This search asks which biaxial strain in the (100) plane gives Ba2ZrTiO6 (P4/mmm) a maximum zone-centre phonon frequency without LO shift of 677.1 cm⁻¹, within 2.0 cm⁻¹. The calculations are done with PBEsol in VASP. Runs can be done at -0.5, 0, +0.5 and +1 %, but not at any setting in between or beyond.

The search begins at 0 %, with a result of 694.0 cm⁻¹. We are above the target, and with only one run we cannot say which way to go. Trying -0.5 % gives 710.7 cm⁻¹. A straight line through the last two runs reaches the target at about +0.51 %. The nearest available setting is +0.5 %, which gives 677.6 cm⁻¹. This lies within the tolerance, and we stop here after three runs.